The question is this. At which biaxial strain in the (11-20) plane does the volume per atom of Bi (R-3m) reach 35.3 Å³, within 0.1 Å³? We answer it with calculations using HSE06 in the unnamed plane-wave code. Not every setting can be computed. The runs are limited to -1.6, -0.8, 0, +0.8 and +1.6 %.

Our first run is at 0 %. It yields 36.0 Å³. Here the result is too high. Since stretching a crystal usually gives it more volume, we can tell where to look rather than guess. The next run uses -1.6 %, and it yields 35.2 Å³. This is within the tolerance of the target, so the search ends after two runs.